## Longitudinal speed of sound of PbTe (rock salt) as a function of share of Pb replaced by Sn

Calculations with PBEsol, performed in VASP, are used to determine the share of Pb replaced by Sn at which PbTe (rock salt) attains a longitudinal speed of sound of 3.528 km/s, within 0.030 km/s. Results may be obtained at 0, 25, 50, 75 and 100 %, but not at intermediate or other settings.

At 50 %, the first run yields 3.379 km/s. The result falls short of the target, but one run does not indicate the direction of change. A second run at 25 % gives 3.245 km/s.

Drawing a straight line through the two latest results gives about 78 % for the target. The run is made at 75 %, the nearest available setting, and yields 3.520 km/s. This satisfies the tolerance. In total the search comprised three runs.